The following question is considered: at which biaxial strain in the (100) plane is an in-plane stress of 4.1 GPa obtained for MgTi2O5 (Cmcm), within 0.4 GPa? It is answered by calculations with rigid-ion Morse in LAMMPS. The settings open to calculation are restricted to -2, -1, +1 and +2 %.

The search is begun at -2 %, where -4.5 GPa is obtained. The value obtained so far is too low. Since more stretching needs more tensile stress, the next run is made at +1 %, which gives 2.0 GPa.

A straight line through the last two runs reaches the target at about +2.0 %. The nearest available setting is +2 %, which gives 3.9 GPa. Since this falls within the tolerance, the search is complete, three runs having been made.

All runs described in the preceding paragraphs are collected in the following table, in the order in which they were performed.

| strain (%) | in-plane stress (GPa) |
|---|---|
| -2 | -4.5 |
| 1 | 2.0 |
| 2 | 3.9 |